A wanted band gap within a set of crystals that contain oxygen

Among 11 crystals that contain oxygen, we look for a band gap of 6.6 eV, within 0.2 eV. The band gap of each candidate is calculated in turn, with PBE0@PBE in GPAW. Before these calculations, the structures had been relaxed with r2SCAN, which is not the method used for the values here.

We do know one thing in advance: the mean atomic mass of each candidate, listed below.

| candidate | mean atomic mass (u) |
|---|---|
| MgSO4 (Cmcm) | 20.06 |
| CdGe2SnO7 (C2) | 44.40 |
| ZrHfPb2O6 (Fm-3m) | 78.01 |
| Sr3P2O8 (R-3m) | 34.83 |
| Sr2TaBiO6 (R-3) | 66.12 |
| CO2 (I-42d) | 14.67 |
| Y2O3 (P-3m1) | 45.16 |
| Mg2In2CdSiO8 (Cm) | 39.05 |
| BaAl2B2O7 (R32) | 27.08 |
| BaSrZrHfO6 (P4mm) | 59.07 |
| WTeO6 (P2/m) | 50.93 |

Earlier results for crystals that contain oxygen show that those with a higher mean atomic mass mostly have a smaller band gap. We use this to guide the choice.

1. For WTeO6, our first candidate, the calculation gives 3.5 eV.
2. The result is below the target, so the next candidate should have a lower mean atomic mass. We take BaAl2B2O7, whose mean atomic mass is 27.08 u, and get 7.2 eV.
3. A straight line through the last two results puts the target at a mean atomic mass of about 30.95 u. Of the candidates left, Sr3P2O8 comes nearest, with 34.83 u, and it gives 8.2 eV.
4. With Sr3P2O8, the result moved away from the target although the mean atomic mass pointed the other way. We take this into account and go on. To bring the result down, we pick a crystal with a higher mean atomic mass, namely Y2O3 at 45.16 u. The calculation gives 6.7 eV.

That is within the tolerance, so this crystal is the one we wanted.